WGe (rock salt): adjusting pressure to reach a required shortest interatomic distance

The task is to find the pressure at which WGe (rock salt) has a shortest interatomic distance of 2.516 Å, to within 0.006 Å. Calculations with PBE, run in the unnamed code, are used for this. For this question, the available settings are -2, -1, 0, 0.9, 2.1, 4.5, 9, 15, 22.5 and 30 GPa only.

The search starts at 0 GPa. The result there is 2.579 Å.

So far the value is too high. It is known that pressure usually brings the atoms closer together. The search therefore moves to 15 GPa, with the result 2.515 Å. The target is reached within the tolerance after two runs, and the search ends here.